### Screening crystals that contain zinc for a target minimum direct gap

Question: which of 11 crystals that contain zinc has a minimum direct gap of 2.28 eV, within 0.09 eV? The minimum direct gap is calculated for one candidate at a time with r2SCAN+rVV10 in the unnamed code. All geometries come from an earlier relaxation with PBEsol.

Known values of mean atomic mass for all candidates are given in the following table.

```
candidate           mean atomic mass (u)
Mg4ZnO5 (C2/m)                     24.26
ZnPbS2 (R-3m)                      84.17
MgZnSeS (R3m)                      50.18
ZnHgPb2S4 (Cm)                    101.08
ZnHgSeS (R3m)                      94.25
ZnCd2HgS4 (Cm)                     77.38
ZnCdSeS (R3m)                      72.21
Zn5Cd5Te8S2 (Cm)                   98.69
BaSrZn2S2O2 (Amm2)                 56.48
Zn5Se2S3 (Cm)                      58.10
Mg2ZnHgS4 (Cm)                     55.35
```

As earlier results for crystals that contain zinc show, a higher mean atomic mass usually means a smaller minimum direct gap. Candidates are chosen with this in mind.

BaSrZn2S2O2 was calculated first and gives 3.07 eV. The value is above target. A higher mean atomic mass should help, so ZnCdSeS (mean atomic mass 72.21 u) was run next and gives 1.24 eV. A straight line through the last two results puts the target at a mean atomic mass of about 63.27 u. Of the remaining candidates, Zn5Se2S3 comes nearest (58.10 u), and it gives 2.26 eV. That matches the target of 2.28 eV, and the search ends after three runs.